Screening of films that contain hafnium for a specified electron affinity

To find which of 13 films that contain hafnium reaches an electron affinity of 4.385 eV to within 0.100 eV, candidates were calculated in turn using r2SCAN as implemented in VASP. Before the calculations, the structures were relaxed with PBEsol.

The table below lists the candidates together with their band gap, taken from earlier calculations.

<table>
<tr><th>candidate</th><th>crystal structure</th><th>film</th><th>band gap (eV)</th></tr>
<tr><td>ZrHfSeO3(010)</td><td>–</td><td>10 Å, Se at the surface</td><td>2.2</td></tr>
<tr><td>Hf2SeO3(001)</td><td>–</td><td>10 Å, Se at the surface</td><td>2.6</td></tr>
<tr><td>Hf3Se2O4(100)</td><td>–</td><td>8 Å, Se at the surface</td><td>1.2</td></tr>
<tr><td>Hf3SiO8(100)</td><td>Cmmm</td><td>9.9 Å</td><td>2.3</td></tr>
<tr><td>Hf5S2O8(100)</td><td>–</td><td>12 Å, S at the surface</td><td>1.9</td></tr>
<tr><td>Hf2Ti2SO7(100)</td><td>–</td><td>8 Å, S at the surface</td><td>3.3</td></tr>
<tr><td>HfSiO4(100)</td><td>P4/nbm</td><td>5.0 Å</td><td>5.1</td></tr>
<tr><td>HfSnS4(110)</td><td>Imma</td><td>10.2 Å</td><td>1.4</td></tr>
<tr><td>Zr4HfO10(101)</td><td>I4/m</td><td>8.5 Å</td><td>4.4</td></tr>
<tr><td>Zr3Hf2O10(001)</td><td>–</td><td>8 Å, Hf at the surface</td><td>3.7</td></tr>
<tr><td>Hf2WO6(010)</td><td>–</td><td>8 Å, W at the surface</td><td>2.0</td></tr>
<tr><td>HfO2(001)</td><td>I4_1/amd</td><td>13.1 Å</td><td>4.1</td></tr>
<tr><td>MgHfTiO5(100)</td><td>C2/m</td><td>10.0 Å</td><td>3.0</td></tr>
</table>

For films that contain hafnium, earlier calculations indicate that the electron affinity is mostly smaller where the band gap is larger. The search made use of this.

The search begins with ZrHfSeO3(010), which gives 4.538 eV. Since the value exceeds the target, the next candidate is Hf3SiO8(100), whose band gap is larger at 2.3 eV. Its result is 4.410 eV. This crystal is therefore the one that was sought, and the search ended there.